To find the biaxial strain in the (110) plane at which the mean nearest-neighbour distance of NaLaHf2O6 (I-42m) comes to 2.129 Å (within 0.002 Å), I ran r2SCAN calculations in VASP 6.6.1. The available runs are at -2, -1, 0, +1 and +2 %, and computing at any other setting was not possible.

First try: 0 %, which gives 2.159 Å.

So far the result is too high, and stretching a crystal usually moves its atoms apart. That points to -2 %, and running it gave 2.128 Å. That matches 2.129 Å within tolerance, so the search is done.